# Screening crystals that contain iodine for a crystal with a given density

Target: a density of 3.866 g/cm³, with a tolerance of 0.100 g/cm³. Candidates: 12 crystals that contain iodine. Each is calculated in turn with AM05 in SIESTA 5.4.2.

The table below gives the known mean atomic mass of every candidate.

```
candidate          mean atomic mass (u)
K4I3Cl (Pm-3m)                    71.57
Pb4IBr7 (Cm)                     126.25
CsPbICl2 (P4/mmm)                107.58
KGeI2Br (P4/mmm)                  89.09
K4HI3 (Pm-3m)                     67.26
BaIF (P4/nmm)                     94.41
BaPbPI (Pmm2)                    125.60
NaCaLaI6 (P312)                  107.04
RbCaIBr2 (Pmma)                   82.45
CsPbIF2 (P4/mmm)                 101.00
KIO3 (P2_1/m)                     42.80
CsPbIBr2 (P4/mmm)                125.36
```

The choice is guided by earlier results for crystals that contain iodine, where a higher mean atomic mass mostly went along with a higher density. First up is NaCaLaI6, which gives 4.319 g/cm³. The last value is too high. A lower mean atomic mass points to BaIF, at 94.41 u, which gives 5.414 g/cm³. The rule of thumb fails for BaIF, whose result moved away from the target. The mean atomic mass alone does not settle it, so we keep going. Since the value is too high, the next choice is KIO3, with a lower mean atomic mass of 42.80 u. The calculation returns 3.584 g/cm³. The result is below the target, which points to a crystal with a higher mean atomic mass. For K4HI3, with a mean atomic mass of 67.26 u, the value obtained is 2.634 g/cm³. The result for K4HI3 moved away from the target, against the rule of thumb, so the mean atomic mass is not all that counts. The search goes on. Because the result is too low, KGeI2Br is calculated next. Its mean atomic mass of 89.09 u is higher, and it yields 3.902 g/cm³. The value is within the tolerance, so the search ends with this crystal after five runs.